Target: a band gap of 1.951 eV for Al4C3 (R-3m), to within 0.020 eV. Variable: biaxial strain in the (10-10) plane. Calculations: TASK, VASP. All structures had been relaxed with r2SCAN before these calculations. Calculations are available only at -3, -2, -1 and 0 %.

The first run, at -1 %, gives 1.898 eV. Below target, direction unknown. A second run at 0 % gives 2.020 eV. The search ends without a match. Settings -1 % and 0 % are neighbours and their results enclose 1.951 eV, yet both fall outside the tolerance. Closest: -1 %, 1.898 eV. Interpolated setting for the target: about -0.6 %.